Which of 11 crystals of space group R-3m that contain sulfur has a minimum direct gap of 1.574 eV, within 0.200 eV? We answer this one candidate at a time. Each calculation uses HSE06 in VASP 6.6.1. All structures had been relaxed with r2SCAN before this step. For every candidate, the mean atomic mass is already known. It is listed below.

```
candidate   mean atomic mass (u)
Mg2SeS                     39.91
LaCuS2                     66.64
Pb2TeS                    143.51
LiInS2                     46.47
NaYbS2                     65.04
Sn2Se3S                    84.40
AgGaS2                     60.43
Sr2SeS                     71.57
Rb2ZnSeSO6                 40.30
KBiS2                      78.05
Rb2CdSeSO6                 44.58
```

For crystals of space group R-3m that contain sulfur, mean atomic masses and minimum direct gaps mostly move in opposite directions in earlier results. So a higher mean atomic mass points to a smaller minimum direct gap. The choice follows this rule.

We start with Sr2SeS. The result is 3.781 eV. The result lies above the target. So we move to a higher mean atomic mass. Pb2TeS, with 143.51 u, gives 1.081 eV. The result lies below the target. So we move to a lower mean atomic mass. Sn2Se3S, with 84.40 u, gives 1.127 eV. The value falls short of the target. We pick a lower mean atomic mass. KBiS2 has 78.05 u and yields 2.468 eV. Final step: no candidate qualifies. The results so far call for a mean atomic mass between 78.05 u and 84.40 u. The search rule points to the same range. None of the candidates not yet tried lies there. Of all four runs, the closest result was 1.127 eV, for Sn2Se3S.